We want the mean nearest-neighbour distance of Ga2In3As3P2 (R3m) to come to 2.4970 Å, within 0.0006 Å, and ask which biaxial strain in the (0001) plane achieves this. The answer comes from r2SCAN calculations in the unnamed code. Only the settings -0.5, 0, +0.5 and +1 % are open to calculation, and no values in between can be tried.

The first run, at +0.5 %, gives 2.5007 Å. So far the value is too high. Physics gives a clear hint here: stretching a crystal usually moves its atoms apart. Following that hint, we move to -0.5 % and obtain 2.4929 Å. Drawing a straight line through the last two results, we expect the target at roughly +0.03 %. We run at 0 %, the closest available setting, and obtain 2.4970 Å. The search is finished, since this value is close enough to 2.4970 Å. It took three runs.